Take WO3 (P2_1/c). Which biaxial strain in the (001) plane gives it a volume per atom of 13.91 Å³, to within 0.02 Å³? We'll find out by running MACE-MPA-0 in MACE. Runs are possible at -1.5, -1, -0.5 and 0 %. That's the full list.

We start at 0 %. That gives 14.33 Å³.

So far the value is too high. We know that stretching a crystal usually gives it more volume. So the next setting is -1 %. It gives 14.06 Å³.

Put a straight line through those two points. The target sits at roughly -1.56 %. We run -1.5 %, the nearest setting, and get 13.91 Å³.

That is within the tolerance. We stop here.